For B2AsN (P-4m2), we search for the pressure that brings the mean nearest-neighbour distance to 1.7472 Å. A result within 0.0010 Å counts as a match. The method is PBEsol, and the program is the unnamed code. Only the following settings are possible for the runs: 0, 2, 4 and 8 GPa.

We start at 2 GPa. The result is 1.7645 Å. The value so far is too high. We know that pressure usually brings the atoms closer together. So the next run used 8 GPa. It gave 1.7475 Å. This is within the tolerance of the target, so the search ends.